# Which of the crystals of space group Cm has the wanted maximum zone-centre phonon frequency without LO shift

We search 8 crystals of space group Cm for a maximum zone-centre phonon frequency without LO shift of 418.5 cm⁻¹, within 10.0 cm⁻¹, calculating one candidate at a time with MACE-MPA-0+D3(BJ) in MACE. The candidates and their bulk moduli, as found in earlier calculations, are these:

| candidate | bulk modulus (GPa) |
|---|---|
| CdSn5O6 | 50 |
| BiSb3S6 | 31 |
| InBi4SbTe9 | 37 |
| GaInAsN | 61 |
| Mo3Te2S4 | 65 |
| In6SbAs2P3 | 62 |
| ScAlO3 | 135 |
| Sn3Se5S | 28 |

Earlier results for crystals of space group Cm show that those with a higher bulk modulus mostly have a higher maximum zone-centre phonon frequency without LO shift. This guides the choice among the candidates.

1. First comes ScAlO3, whose maximum zone-centre phonon frequency without LO shift is 802.9 cm⁻¹.
2. Since the value exceeds the target, Mo3Te2S4 follows, with a lower bulk modulus of 65 GPa. It yields 419.4 cm⁻¹.

The search stops here, since this crystal meets the requirement. It took two runs.